Runs with r2SCAN in GPAW were used to locate the thickness of a film with (110) faces at which the density of states near the Fermi level of CuTe (rock salt) equals 0.59 states/eV per atom to within 0.03 states/eV per atom. These runs start from structures that had already been relaxed with PBEsol. The set of possible settings is fixed: 3.8, 5.7, 7.6 and 9.5 Å.

Starting at 3.8 Å, the result is 1.06 states/eV per atom.

The opening run was at the limit of the settings and gave too high a value. All other settings are therefore on the same side, and 7.6 Å came next. It returned 0.61 states/eV per atom.

That result is within the tolerance of the target, which ends the search.